It is asked which of 12 point defects in crystals that contain silicon has a substitution energy of -1.415 eV, within 0.100 eV. The substitution energy is calculated with r2SCAN in VASP 6.6.1 for one candidate at a time. Earlier calculations provide the change in volume per atom for every candidate. These values are collected in the following table.

| candidate | crystal structure | defect | change in volume (%) |
|---|---|---|---|
| SiGe7 | Amm2 | Ga-doped, cell of 32 atoms | -0.1 |
| HfSi2 | Cmcm | Ge-doped, cell of 30 atoms | 0.4 |
| WSiC2 | P6_3mc | Al-doped, cell of 32 atoms | 1.0 |
| Be2SiGeP4 | I-4 | Sb-doped, cell of 32 atoms | 2.6 |
| Zr2PtIr3Si4 | P-4m2 | Hf-doped, cell of 30 atoms | -0.2 |
| CaSi2 | R-3m | Sr-doped, cell of 24 atoms | 1.4 |
| Si3C | R3m | Mg-doped, cell of 28 atoms | 1.3 |
| SnGeSiC | P6_3mc | In-doped, cell of 32 atoms | 1.6 |
| LaIrSi3 | I4mm | As-doped, cell of 25 atoms | 0.9 |
| ZrSiC2 | P3m1 | Sc-doped, cell of 32 atoms | -0.5 |
| Hf3Si3N8 | C2 | In-doped, cell of 28 atoms | 4.5 |
| Si4GeSn2C5 | Pm | Al-doped, cell of 24 atoms | -2.8 |

Earlier results for point defects in crystals that contain silicon show that those with a larger change in volume per atom mostly have a higher substitution energy. This is used to guide the choice of candidates.

The search begins with Ga-doped SiGe7, and its substitution energy is found to be 0.050 eV. This result is too high, so a crystal with a smaller change in volume per atom is taken next: Al-doped Si4GeSn2C5, with a change in volume per atom of -2.8 %. It gives -1.370 eV. This crystal is therefore the one that was sought, and the search ends.